### Finding the pressure that gives TiSi2GeO8 (P-1) a set volume per atom

At which pressure would the volume per atom of TiSi2GeO8 (P-1) come to 8.453 Å³, within 0.020 Å³? We answered this with PET-OMAD-S runs in UPET 0.3.1. The search was limited to the settings for which runs were possible, namely 0, 4, 8, 12 and 16 GPa.

At 0 GPa, the first result was 8.829 Å³. 8 GPa came next and gave 8.565 Å³. It was chosen because the value had been too high and pressure lowers the volume per atom. From a straight line through the last two points, the target lay at about 11.4 GPa. The run at 12 GPa, the nearest setting, gave 8.448 Å³. This met the target of 8.453 Å³ within the tolerance after three runs in total.